Which of 10 crystals of space group Pmmn has an effective hole mass of 0.563 mₑ, within 0.040 mₑ? We answer this one candidate at a time. Each calculation uses PBE in VASP 6.6.1.

From earlier calculations we have the following band gaps.

```
candidate  band gap (eV)
Ta2S5              1.103
LiMnO2             1.276
Sc4GaInN6          1.006
Y4AlInN6           0.949
ScInN2             1.655
TiSi2SnO8          1.763
ZrHfS4             0.825
MgZnO2             1.877
Sc4AlInN6          0.937
Sc4AlGaN6          0.664
```

Earlier results for crystals of space group Pmmn show a pattern. Those with a larger band gap mostly have a larger effective hole mass. This guides the choice.

The search begins with TiSi2SnO8. It gives 1.644 mₑ. The value is too high. We choose Sc4AlGaN6, whose band gap is smaller, at 0.664 eV. It returns 0.414 mₑ. A straight line through the last two results puts the target at a band gap of about 0.797 eV. Among those left, ZrHfS4 comes nearest, at 0.825 eV. It gives 0.392 mₑ. This result of ZrHfS4 runs against the guide. So the band gap is not the only thing that counts. We go on with the search. Since the value falls short of the target, we choose a larger band gap: Sc4GaInN6 (1.006 eV), which gives 0.538 mₑ. This crystal fits. The search is complete after four runs.